Target: a volume per atom of 27.87 Å³ for Sn3TeSe5 (R3), within 0.04 Å³. Setting varied: biaxial strain in the (0001) plane. Method: r2SCAN+rVV10+SOC in the unnamed code. Keep in mind that the calculations are available at -1.5, -0.75, 0, +0.75 and +1.5 % and at no other settings.

The first run, at 0 %, gives 27.48 Å³. At this point the result is too low. It is known that stretching a crystal usually gives it more volume. Following that, the next run uses +0.75 %, and the value there is 27.68 Å³. The last two runs suggest, by a straight line, a setting of about +1.46 %. At +1.5 %, the closest available, the result is 27.86 Å³. This is acceptably close to the target of 27.87 Å³, so the search is complete.